Screening crystals of four elements by transverse speed of sound

Question: which of 12 crystals of four elements has a transverse speed of sound of 1.8 km/s, within 0.1 km/s? The transverse speed of sound is calculated with PET-OMat-S+D3(BJ) in UPET, one candidate at a time.

Known volumes per atom of the candidates, from earlier calculations:

```
candidate     structure  volume per atom (Å³)
Cs4SnPb3Br12      Im-3m                 41.12
Cu2HgGeTe4        I-42m                 28.22
Al2Ga4As3P3        P3m1                 21.52
InBSbP              R3m                 21.58
AlGaInN3             Cm                 12.40
Cd2Sn2AsP3           C2                 25.96
AlGa7As6P2           R3                 20.32
Al2CuAgTe4        I-42m                 28.37
Ti2NiPtSi2       Pmc2_1                 13.56
AlGaInAs3            P1                 24.59
Y2ScGaN4           C2/m                 12.46
AlGaIn2S6            R3                 19.67
```

Guide: among crystals of four elements, earlier results link a larger volume per atom with a lower transverse speed of sound in most cases.

1. The search starts with AlGaInAs3, which gives 2.6 km/s.
2. Too high, so next a crystal with a larger volume per atom: Al2CuAgTe4, at 28.37 Å³. It gives 1.8 km/s.

This matches the target of 1.8 km/s, so this crystal is the one sought. The search ends after two runs.